The target is a density of 5.71 g/cm³ for CuO (P4_2/mmc), within 0.02 g/cm³, and the setting to be found is the biaxial strain in the (001) plane. All runs use PBE in GPAW. Runs are possible at 0, +1, +2 and +3 % and at no other setting.

Starting at 0 %, the calculation gives 5.83 g/cm³. The value so far is too high. Since stretching a crystal usually lowers its density, the next run moves to +2 %, which gives 5.68 g/cm³. With the target between the results at 0 % and +2 %, the run at +1 % comes next and gives 5.76 g/cm³. Since +1 % and +2 % are adjacent settings and their results enclose 5.71 g/cm³ without meeting the tolerance, no setting satisfies the search. The nearest result, 5.68 g/cm³, belongs to +2 %. Linear interpolation between the two results suggests about +1.6 % for 5.71 g/cm³.

The table below lists every run described above, in the order in which they were carried out.

```
strain (%)	density (g/cm³)
0	5.83
2	5.68
1	5.76
```